Point defects in crystals that contain germanium: selection by substitution energy

This section searches 11 point defects in crystals that contain germanium for one with a substitution energy of 1.3 eV to within 0.2 eV, calculating the substitution energy of each candidate in turn with PBEsol in VASP 6.6.1. Earlier calculations give the following values of the change in volume per atom for the candidates.

```
candidate,crystal structure,defect,change in volume (%)
AlMoGe,P3_212,"Sb-doped, cell of 27 atoms",1.650
Mg2Ge,antifluorite,"In-doped, cell of 48 atoms",1.202
Li2GePbS4,I-42m,"Ga-doped, cell of 32 atoms",-0.221
Si3Ge3N8,C2,"Sb-doped, cell of 28 atoms",3.592
Mg2GeSnO6,R3,"Si-doped, cell of 40 atoms",-1.183
Mg2SiGeN4,P2_1,"Sb-doped, cell of 32 atoms",4.260
Si2GeN4,Cc,"O-doped, cell of 28 atoms",1.208
Si5GeC6,P3m1,"N-doped, cell of 48 atoms",-0.404
Zr2HfGeO8,I-4,"N-doped, cell of 24 atoms",1.424
Ge2SnC,R3m,"Si-doped, cell of 28 atoms",-0.488
Si6Ge7Sn,R3,"C-doped, cell of 42 atoms",-3.045
```

Among point defects in crystals that contain germanium, a larger change in volume per atom mostly goes with a higher substitution energy, according to earlier results. The choice of the next candidate follows this trend.

Sb-doped Mg2SiGeN4 is taken first. Result: 6.0 eV. The result is too high. Ga-doped Li2GePbS4, with a smaller change in volume per atom of -0.221 %, follows and gives 0.5 eV. By a linear estimate, the target corresponds to a change in volume per atom of roughly 0.431 %. Of those left, In-doped Mg2Ge, at 1.202 %, is the closest and yields 1.1 eV. This crystal satisfies the tolerance for the target value 1.3 eV, which ends the search after three runs.